The goal is the biaxial strain in the (001) plane that brings the volume per atom of HfS3 (P2_1/m) to 20.3 Å³, within 0.1 Å³. We calculate with PBE+D3(BJ) in GPAW 26.7.0. A run is possible at 0, +1.5, +3 and +4.5 %, and at no setting in between or beyond.

The first run, at +3 %, gives 20.7 Å³. Because the value is too high and stretching a crystal usually gives it more volume, the search chooses +1.5 % next. That run returns 20.3 Å³. The result is close enough to the target, and no further run is needed.